**Choice of share of La replaced by Y for a target volume per atom of La2TaNbO8 (C2)**

Runs with PBEsol in CP2K determine at which share of La replaced by Y the volume per atom of La2TaNbO8 (C2) comes to 13.7 Å³, within 0.1 Å³. Runs can be made at 0, 25, 50, 75 and 100 % and at no other settings.

We start at 25 % and obtain 13.3 Å³.

Since the value is too low and one point gives no direction, 0 % is tried next, giving 13.7 Å³. The result is within tolerance, which ends the search after two runs.